The aim is to find which of 8 crystals that contain mercury has an effective hole mass of 0.473 mₑ, to within 0.040 mₑ. The effective hole mass is calculated with PBEsol in the unnamed code, one candidate at a time.

The table below gives the minimum direct gap of each candidate, taken from earlier calculations.

| candidate | structure | minimum direct gap (eV) |
|---|---|---|
| HgPb2Cl6 | I4/mmm | 1.825 |
| Zn2HgSe3 | P1 | 0.549 |
| Mg3HgTe3S | Pmm2 | 1.074 |
| CaMg2Hg3O6 | C2/m | 2.324 |
| MgHgS2 | Cm | 1.056 |
| Zn3HgSeS3 | P3m1 | 0.792 |
| BaMg2Hg3O6 | C2/m | 2.092 |
| Zn5HgS6 | P3m1 | 0.958 |

Among crystals that contain mercury, a larger minimum direct gap has mostly gone with a larger effective hole mass in earlier results, and the choice of candidates is guided by this. First, Zn3HgSeS3 is calculated, giving an effective hole mass of 0.307 mₑ. The value is too low. A crystal with a larger minimum direct gap is taken next, Zn5HgS6 (0.958 eV), and gives 0.510 mₑ. The search therefore ends here, after two runs, with this crystal as the answer.